**How to screen crystals of space group P4/mmm for a target density of states near the Fermi level**

Here we look for a crystal with a density of states near the Fermi level of 0.30 states/eV per atom, within 0.01 states/eV per atom, among 8 crystals of space group P4/mmm. One candidate at a time is calculated with LDA+SOC using FLEUR MaX-R8.1. Before these calculations, the crystal structures had been relaxed with PBEsol. The mean atomic mass of each candidate is already known, as listed in the table below.

| candidate | mean atomic mass (u) |
|---|---|
| HfNbCN | 74.4 |
| AlInAs2 | 72.9 |
| TiNbCN | 41.7 |
| ZnCdSn2O4 | 59.9 |
| InTlAs2 | 117.3 |
| ZrNbCN | 52.5 |
| LiInO | 45.9 |
| GaInAs2 | 83.6 |

For crystals of space group P4/mmm, earlier results show a common pattern: when the mean atomic mass is higher, the density of states near the Fermi level is mostly higher as well. Let's use that to pick candidates. As a first try, LiInO gives 0.16 states/eV per atom. This is too low, so a crystal with a higher mean atomic mass is taken next: GaInAs2, with 83.6 u. It gives 0.38 states/eV per atom. A straight line through the last two results puts the target at a mean atomic mass of about 69.9 u. Among the crystals left, AlInAs2 comes nearest (72.9 u), and it gives 0.36 states/eV per atom. The value lies above the target. A crystal with a lower mean atomic mass is therefore next: ZnCdSn2O4, whose mean atomic mass is 59.9 u. It gives 0.19 states/eV per atom. After four runs, it is time to take stock. The rule behind the search, together with the results we have, places the wanted mean atomic mass between 59.9 u and 72.9 u. No candidate that is still untried lies in that range. Of everything computed, AlInAs2 came nearest, at 0.36 states/eV per atom.